I looked for the strain along [0001] under uniaxial stress at which Y2SeO2 (P-3m1) has a uniaxial stress of 3.219 GPa, within 0.300 GPa. The runs used PBEsol in GPAW. Keep in mind that the settings are limited to -2, -1, +1 and +2 %.

The starting point was −2 %, which gave −3.378 GPa.

So far the value is too low. Since more stretching needs more tensile stress, the next setting should be −1 %. It gives −1.680 GPa.

A linear estimate from the last two runs puts the target near +1.9 %. I used +2 %, the closest setting available. The result was 3.293 GPa.

This lies within the tolerance of the target. The search took three runs.

Here are all the runs, in the order I made them.

```
strain (%)	uniaxial stress (GPa)
-2	-3.378
-1	-1.680
2	3.293
```